Out of 10 crystals that contain phosphorus, one is sought whose longitudinal speed of sound equals 7.174 km/s within 0.100 km/s. The longitudinal speed of sound is computed candidate by candidate with PBEsol in VASP 6.6.1. The mean atomic mass is already known for every candidate. The table below lists it.

| candidate | structure | mean atomic mass (u) |
|---|---|---|
| In4Sb3P | P-4m2 | 107 |
| AlGa3PN3 | P3m1 | 39 |
| Al4AsP3 | P3m1 | 34 |
| GaRu2P | P2_1 | 76 |
| Al5InP6 | P31m | 36 |
| Mo3PC2 | R32 | 57 |
| Al4SbAs2P | Pmm2 | 51 |
| Ni2AsP | P-6m2 | 56 |
| Al4P3N | P-43m | 27 |
| Al2AsP | R3m | 40 |

Among crystals that contain phosphorus, a higher mean atomic mass mostly goes with a smaller value of the longitudinal speed of sound, according to earlier results. The search uses this relation.

The calculation begins with Al4SbAs2P and yields 5.771 km/s.

The result is below the target. Moving to a lower mean atomic mass leads to Al4P3N, whose mean atomic mass is 27 u. The calculation gives 8.302 km/s.

Fitting a straight line through the last two results points to a mean atomic mass of about 38 u. AlGa3PN3 is the closest candidate left, at 39 u, and gives 7.149 km/s.

This crystal is therefore the one sought, and the search ends.